**Screening crystals that contain yttrium by effective hole mass**

Among 10 crystals that contain yttrium, we look for one with an effective hole mass of 0.45 mₑ, within 0.04 mₑ. The effective hole mass is calculated for one candidate at a time with LDA in CP2K. The crystal structures used here had been relaxed beforehand with a different method, PBEsol. The starting point is the band gap of each candidate, which earlier calculations have already supplied:

<table>
<tr><th>candidate</th><th>band gap (eV)</th></tr>
<tr><td>Y4InN5 (Immm)</td><td>0.6</td></tr>
<tr><td>LaYSc2O6 (Cm)</td><td>3.2</td></tr>
<tr><td>Y2GaBN4 (P3m1)</td><td>0.7</td></tr>
<tr><td>YSc2InN4 (R3m)</td><td>0.6</td></tr>
<tr><td>YSc4InN6 (C2/m)</td><td>0.7</td></tr>
<tr><td>YCuSe2 (P2_1/c)</td><td>0.8</td></tr>
<tr><td>KYTi2O6 (Amm2)</td><td>2.1</td></tr>
<tr><td>Y4SO5 (P2_12_12)</td><td>2.9</td></tr>
<tr><td>Y2Al3BN6 (Cm)</td><td>2.1</td></tr>
<tr><td>YAlIn2N4 (P3m1)</td><td>0.8</td></tr>
</table>

The choice of candidates is guided by what earlier results show for crystals that contain yttrium: a larger band gap usually comes with a larger effective hole mass. The first candidate is LaYSc2O6, whose effective hole mass comes out at 1.77 mₑ. The last result lies above the target, which calls for a smaller band gap. The candidate Y4InN5, at 0.6 eV, yields 0.49 mₑ. The value now falls within the accepted range around the target, so this is the crystal the search was after.